The biaxial strain in the (0001) plane at which AlBPN (P3m1) reaches a desired strain normal to the plane

We look for the biaxial strain in the (0001) plane that brings the strain normal to the plane of AlBPN (P3m1) to −0.5 %, within 0.1 %, using PBE calculations in VASP 6.6.1. Each candidate setting must come from this list: -2, -1, +1 and +2 %.

We start at −1 % and obtain 0.3 %.

The current value is too high. It is known that a crystal that is stretched in a plane usually gets thinner across it, so the search shifts to +2 % and finds −0.6 %. That is within the tolerance, so the search stops here.